**Search over pressure for a given minimum optical phonon frequency in SiHCl2 (P2_1/c)**

This section looks for the pressure at which the minimum optical phonon frequency of SiHCl2 (P2_1/c) is 47 cm⁻¹, within 1 cm⁻¹. All runs use r2SCAN+rVV10 in the unnamed code. The accessible settings are limited to 0, 2, 4 and 6 GPa, and no intermediate values can be run.

The search starts at 0 GPa, which gives 32 cm⁻¹. Because the opening run used the extreme setting and fell short of the target, the remaining options all lie on one side of it. Next in line is 2 GPa, with a result of 47 cm⁻¹. This meets the target of 47 cm⁻¹ within the tolerance, and no further runs are needed after two runs.